Using the unnamed code with r2SCAN+D3(BJ)-ATM, we searched for the pressure that brought the volume per atom of LaNbO4 (I4_1/a) to 13.8 Å³, within a tolerance of 0.1 Å³. Only the settings 0, 3, 6 and 9 GPa were available for the calculations.

At 0 GPa, the initial run resulted in 14.0 Å³. It is known that pressure lowers the volume per atom. As the current value was too high, 3 GPa was tried next and yielded 13.7 Å³. This met the target of 13.8 Å³ within the tolerance, completing the search after two runs.